Calculations with r2SCAN+D3(BJ) in the unnamed plane-wave code were made, one candidate at a time, to find which of 11 crystals that contain gallium reached a band gap of 3.0 eV, within 0.1 eV. The crystal structures had been relaxed with PBE before these calculations were made.

Each candidate's mean atomic mass was available in advance and is shown in the table below.

```json
[
  {"candidate": "Ga3InP4", "structure": "Cm", "mean atomic mass (u)": 56.0},
  {"candidate": "ScGaN2", "structure": "C2", "mean atomic mass (u)": 35.7},
  {"candidate": "GaIn2Sb3", "structure": "Cm", "mean atomic mass (u)": 110.8},
  {"candidate": "Ga3InSb4", "structure": "Cm", "mean atomic mass (u)": 101.4},
  {"candidate": "ScAlGa2N4", "structure": "Pm", "mean atomic mass (u)": 33.4},
  {"candidate": "Ga4SbAsP2", "structure": "R3m", "mean atomic mass (u)": 67.2},
  {"candidate": "Ga3InAs4", "structure": "Cm", "mean atomic mass (u)": 78.0},
  {"candidate": "Ga3InBi4", "structure": "Cm", "mean atomic mass (u)": 145.0},
  {"candidate": "AlGa2In3As3P3", "structure": "P31m", "mean atomic mass (u)": 69.0},
  {"candidate": "GaInSbP", "structure": "P3m1", "mean atomic mass (u)": 84.3},
  {"candidate": "GaIn2N3", "structure": "Cm", "mean atomic mass (u)": 56.9}
]
```

Among crystals that contain gallium, earlier results had shown that a higher mean atomic mass was mostly accompanied by a smaller band gap. I used this to choose the next candidate.

The search began with GaIn2N3, which gave 0.4 eV. This was too low, so a crystal with a lower mean atomic mass was tried next: ScAlGa2N4, with a mean atomic mass of 33.4 u. It gave 3.1 eV. This crystal therefore matched the target of 3.0 eV, and the search was complete after two runs.